The question is at which pressure the lattice parameter c of LiAgSn2 (P-3m1) comes to 5.3492 Å to within 0.0070 Å. It is answered by calculations with PBE in SIESTA. The available settings are limited to 0, 0.5, 1 and 2 GPa, and each run uses one of these.

An initial run at 0 GPa returns 5.4246 Å.

At this stage the result is too high, and pressure usually shortens the lattice parameters. Setting 0.5 GPa is therefore run next. It gives 5.3914 Å.

A straight line through the last two runs reaches the target at about 1.14 GPa. The nearest available setting is 1 GPa, which gives 5.3449 Å.

This is within the tolerance, and the search ends.